Calculations with PBEsol in VASP, made for one candidate at a time, are used to identify which of 12 crystals that contain phosphorus has a volume per atom of 22.522 Å³, within 0.400 Å³. Each candidate's mean atomic mass, known beforehand, is given in the following table.

```
candidate,mean atomic mass (u)
Na9SbP2 (Immm),32.55
AlIn5As5P (Pmm2),83.89
BaSr3Mg2P3Cl3 (Cm),54.01
In6AsP5 (Pm),76.56
Ga4InSb3P2 (Imm2),82.09
Zr3P2S3 (P-62m),53.98
MoPN3 (Amm2),33.79
Cd3P2 (Pn-3m),79.84
In3SbP2 (I-4m2),88.03
SrPd2AsP (Fmm2),81.27
GaInAsP (Pm),72.61
Y3AsP2 (Immm),67.26
```

For crystals that contain phosphorus, earlier results indicate that the volume per atom is mostly larger where the mean atomic mass is higher. This trend guides the choice. Calculation begins with MoPN3, which gives 13.218 Å³. The value is below the target. Moving to a higher mean atomic mass, the search turns to GaInAsP (72.61 u), which gives 23.902 Å³. From a straight line through the two latest points, a mean atomic mass of about 67.60 u is expected to meet the target. Next comes Y3AsP2, whose mean atomic mass of 67.26 u is the closest available, with a result of 22.569 Å³. With this value inside the tolerance, the search is complete after three runs.